The task is to find the share of S replaced by Te at which Zn4Be2Se3S3 (Cm) has a lattice parameter c of 8.22 Å, to within 0.03 Å. Calculations with PET-OMat-S, performed in UPET, provide the answer. Runs are available at 0, 33.3, 66.7 and 100 % and at no other settings.

The run at 0 % serves as a starting point and gives 7.64 Å. An extreme setting was tried first. Its result falls short of the target, which leaves settings on one side only. Next: 33.3 %, with 7.88 Å. A linear estimate from the last two runs places the target near 80 %. We therefore run at 66.7 %, the closest setting available, and obtain 8.05 Å. The direction is correct, yet the step was too small. We proceed to 100 % and obtain 8.20 Å. Since this is within the tolerance, the search is complete.